Finding the pressure that gives Ti2TaNbCo8 (R3m) the wanted mean nearest-neighbour distance

I looked for the pressure that brings the mean nearest-neighbour distance of Ti2TaNbCo8 (R3m) to 2.449 Å, within 0.001 Å, using PBE in SIESTA 5.4.2. Runs are limited to 0, 2.5, 5 and 7.5 GPa, and no other settings are available.

The first setting tried is 0 GPa, which gives 2.470 Å. The value so far is too high. Since pressure usually brings the atoms closer together, the next setting to try is 5 GPa, which gave 2.455 Å.

From the last two runs, a linear estimate gives about 7.0 GPa. The next run is at 7.5 GPa, the closest setting available, and it gives 2.448 Å. This one is inside the tolerance, which ends the search.

The table below gathers every run from the steps above, in chronological order.

```
pressure (GPa)  mean nearest-neighbour distance (Å)
0                                             2.470
5                                             2.455
7.5                                           2.448
```